This section searches 14 crystals of two elements for one with a shear modulus of 31 GPa, to within 5 GPa. Candidates are calculated one at a time with RPBE in VASP 6.6.1. Earlier calculations provide the formation energy of each candidate, and the table below summarises them.

\begin{tabular}{lrr}
\hline
candidate & structure & formation energy (eV/atom) \\
\hline
CrN & rock salt & -0.23 \\
GeTe & rock salt & -0.05 \\
ScN & rock salt & -1.74 \\
LiGa2 & fluorite & -0.02 \\
Si3Sn5 & P-43m & 0.15 \\
TiN & rock salt & -1.54 \\
AlP & zinc blende & -0.63 \\
PbTe & rock salt & -0.43 \\
GaP & zinc blende & -0.41 \\
HfN & rock salt & -1.56 \\
AlCo & CsCl type & -0.58 \\
ZrN & rock salt & -1.58 \\
InP & zinc blende & -0.23 \\
SnO2 & rutile & -1.50 \\
\hline
\end{tabular}

Earlier results suggest a useful rule for crystals of two elements: where the formation energy is higher, the shear modulus is mostly lower. The search followed this rule in choosing candidates.

The search begins with CrN, for which the calculation gives 116 GPa.

As this is above the target, the next candidate is Si3Sn5, whose formation energy of 0.15 eV/atom is higher. Its calculation yields 30 GPa.

This crystal is therefore the one that was sought, found after two runs.